The goal here is to find the pressure at which TiPbS3 (cubic perovskite) has a volume per atom of 22.0 Å³, within 0.1 Å³. We answer this with revPBE, using SIESTA 5.4.2. Calculations are available at 0, 1.5, 3 and 6 GPa and at no other settings.

The search begins with a run at 0 GPa, which gives 22.4 Å³. At this point the value is too high. It is known that pressure lowers the volume per atom, so the search moves to 1.5 GPa. The result there is 21.9 Å³. This is within the tolerance, so the search ends after two runs. For exactly 22.0 Å³, interpolation between the runs gives a setting of about 1.20 GPa.